We look for the biaxial strain in the (110) plane that brings the volume per atom of Na3BrCl2 (I4/mmm) to 24.554 Å³, with a tolerance of 0.060 Å³, using SevenNet-0 calculations in SevenNet. The set of available settings is limited to 0, +1, +2 and +3 %.

We start at +3 %, which gives 25.675 Å³.

Our value is too high. It is known that stretching a crystal usually gives it more volume, so the search continues with +2 %. This gives 25.297 Å³.

A linear estimate from the last two runs puts the target at about 0.0 %. The nearest setting we can use is 0 %, giving 24.566 Å³.

This result is close enough to the target, so no further runs are needed.

Below is a summary of all the runs, kept in the order in which they were made.

```
strain (%)  volume per atom (Å³)
3                         25.675
2                         25.297
0                         24.566
```